# Finding the biaxial strain in the (0001) plane that gives B (R-3m) a target minimum direct gap

The task is to find the biaxial strain in the (0001) plane at which B (R-3m) has a minimum direct gap of 1.538 eV, to within 0.030 eV. The calculations use r2SCAN+rVV10 in VASP. Keep in mind that runs are possible only at -3, -2, -1 and 0 %.

We start at 0 % and obtain 1.965 eV. With the first run at one end of the range giving too high a value, the search can only continue toward the other end. The next step is -2 %, which yields 1.531 eV. With this, we are within the tolerance of the target, and no further runs are needed. An interpolation between the runs puts exactly 1.538 eV at roughly -1.97 %.